Exercise: search 11 crystals of space group I-42m for a mean nearest-neighbour distance of 2.21 Å. The tolerance is 0.02 Å. We calculate one candidate at a time with MACE-MPA-0 in MACE 0.3.16. For all candidates, the mean atomic mass is known in advance. The values are as follows.

```
candidate,mean atomic mass (u)
RbLaSn2O6,55.8
NaScZr2O6,34.6
BaHfAl2O6,46.6
CaHfAl2O6,36.9
FeCu2SnS4,53.7
ScTi2CuO6,30.0
SrCaHf2O6,58.1
ZrTi2GeO8,32.3
HfTi3O8,37.5
SrHfAl2O6,41.6
ZnAg2SnS4,66.0
```

Earlier results give us a guide for crystals of space group I-42m. The mean atomic mass and the mean nearest-neighbour distance mostly rise together in them. So a higher mean atomic mass points to a larger mean nearest-neighbour distance.

1. A first calculation for CaHfAl2O6 yields a mean nearest-neighbour distance of 1.96 Å.
2. The result falls short of the target. The next candidate should have a higher mean atomic mass. We take RbLaSn2O6, whose mean atomic mass is 55.8 u, and obtain 2.20 Å.

The result agrees with the target 2.21 Å within the tolerance. The search ends with this crystal after two runs.